Finding the strain along [0001] under uniaxial stress at which ScTe (NiAs type) reaches a target volume per atom

The task is to bring the volume per atom of ScTe (NiAs type) to 24.57 Å³, within 0.01 Å³, by changing the strain along [0001] under uniaxial stress. Each run is a PBEsol calculation in Quantum ESPRESSO 7.5. Only a fixed set of settings can be used. These are -2.4, -1.2, 0, +1.2 and +2.4 %.

At -1.2 %, the first run gives 24.52 Å³.

So far the result is too low. Because stretching a crystal usually gives it more volume, the next setting is +1.2 %. It gives 24.57 Å³. The result lies within the tolerance of the target value. We stop.